The question is at which share of Ga replaced by Al the density of MgGa4CdO8 (F-43m) reaches 4.30 g/cm³, within 0.07 g/cm³. It is answered by calculations with SevenNet-0 in SevenNet 0.13.0. At settings other than 0, 25, 50, 75 and 100 %, no runs could be done.

A first run is made at 50 %. It gives 5.02 g/cm³.
The value lies above the target. To establish the direction of change, a further run is made at 0 %, which yields 5.66 g/cm³.
Since the result departed from the target, the direction is reversed and the next run is at 75 %. It yields 4.66 g/cm³.
Since the result moved toward the target without reaching it, the next run is made further on, at 100 %. It yields 4.29 g/cm³.
The result 4.29 g/cm³ at 100 % lies within the tolerance. The search ends after four runs.

The runs are summarized below in the order in which they were performed.

```
share replaced (%)  density (g/cm³)
50                             5.02
0                              5.66
75                             4.66
100                            4.29
```